One at a time, candidates from 10 crystals of space group P-4m2 that contain arsenic are calculated with r2SCAN in VASP until one shows a band gap of 0.8 eV, within 0.1 eV. The mean atomic mass of each candidate is already known and is listed below.

```
candidate	mean atomic mass (u)
Ga3BAs4	64.96
GaAlAs2	61.64
Ga2AsP	61.34
GaBAs2	57.59
B2BiAs	76.38
Ga3InAs4	77.96
CdGeAs2	83.72
In2AsN	79.64
GaIn3As4	89.23
In4Sb3As	112.44
```

Earlier results for crystals of space group P-4m2 that contain arsenic show that those with a higher mean atomic mass mostly have a smaller band gap. This relation guides the choice among the candidates. First, GaIn3As4 is calculated. Its band gap comes out as 0.2 eV. The value falls short of the target, so the search moves to a lower mean atomic mass, taking Ga3InAs4 (77.96 u). Its result is 0.6 eV. A straight line through the last two results puts the target at a mean atomic mass of about 72.32 u. Among the crystals left, B2BiAs comes nearest, with 76.38 u, and it gives 0.5 eV. The result for B2BiAs moved away from the target, against the rule of thumb, so the mean atomic mass is not all that counts. The search goes on. To raise the value, a crystal with a lower mean atomic mass is needed. Ga3BAs4, with 64.96 u, gives 0.8 eV. The result agrees with 0.8 eV within the tolerance, which identifies this crystal as the one sought.